Which strain along [010] under uniaxial stress gives Co2Rh (C2/m) a volume per atom of 11.95 Å³, within 0.02 Å³, is the question here, and calculations with PET-OMat-S in UPET settle it. We restrict the runs to -3, -2, -1 and 0 %, and no intermediate settings are computed.

The first run, at 0 %, gives 12.07 Å³.

The current result is too high, and stretching a crystal usually gives it more volume. The next run therefore uses -2 % and yields 11.83 Å³.

The two most recent runs define a straight line that meets the target at about -1.0 %. The run at -1 %, the nearest available setting, gives 11.96 Å³.

This is within the tolerance of the target value, so the search ends.

For reference, the table below gives the full sequence of runs described so far.

```
strain (%)  volume per atom (Å³)
0                          12.07
-2                         11.83
-1                         11.96
```